This section determines the pressure at which AuBiH4 (Cmmm) attains a lattice parameter a of 6.22 Å, within 0.02 Å, using LDA calculations carried out in SIESTA. Calculations are available at 0, 1.5, 3, 4.5 and 6 GPa and at no other settings.

Starting at 0 GPa gives a value of 6.46 Å. It is known that pressure usually shortens the lattice parameters. Given a value that is too high, the search turns to 1.5 GPa, where the result is 6.34 Å.

Fitting a straight line to the last two runs gives an estimate of about 3.0 GPa for the target. With 3 GPa as the nearest available setting, the result is 6.27 Å. The linear estimate from the last two runs is about 4.1 GPa, and the nearest available setting, 4.5 GPa, yields 6.21 Å. Since this falls within the tolerance, the search is complete.

Each of the runs discussed so far appears in the table that follows, arranged in order of execution.

| pressure (GPa) | a (Å) |
|---|---|
| 0 | 6.46 |
| 1.5 | 6.34 |
| 3 | 6.27 |
| 4.5 | 6.21 |